For Mg3TeC (Pm-3m), find the biaxial strain in the (001) plane that gives a density of 3.892 g/cm³, to within 0.009 g/cm³. You compute each setting with PBEsol in VASP 6.6.1. You can run the calculation only at -1.6, -0.8, 0, +0.8 and +1.6 %.

At 0 %, the first calculation yields 3.978 g/cm³. So far the result is too high. We know that stretching a crystal usually lowers its density. This tells us which side to search, and the next run uses +0.8 %, which gives 3.935 g/cm³. From a linear estimate, the target lies at about +1.60 %. You run the nearest setting, +1.6 %, which gives 3.892 g/cm³. This lies within the tolerance, so the search stops.

Here are all the runs so far, listed in the order in which they were done.

```
strain (%)  density (g/cm³)
0                     3.978
0.8                   3.935
1.6                   3.892
```